**Locating the share of Mg replaced by Zn at which Mg4SiSnO8 (F-43m) reached the desired effective electron mass**

For Mg4SiSnO8 (F-43m), the aim was to find the share of Mg replaced by Zn at which the effective electron mass came to 0.327 mₑ, to within 0.004 mₑ. This was done by calculations with PBEsol, using the unnamed plane-wave code. Only the settings 0, 25, 50, 75 and 100 % were open to calculation.

The value obtained in the first run, at 75 %, was 0.257 mₑ. As the result lay below the target and the direction was not yet known, a second run was made at 100 %. This gave 0.239 mₑ. Going the other way, to 25 %, gave 0.300 mₑ, since the last step had led away from the target. The previous step had fallen short of the target while going in the right direction, so 0 % was taken next. It gave 0.326 mₑ. Since the value was within the tolerance, the search concluded, having required four runs in all.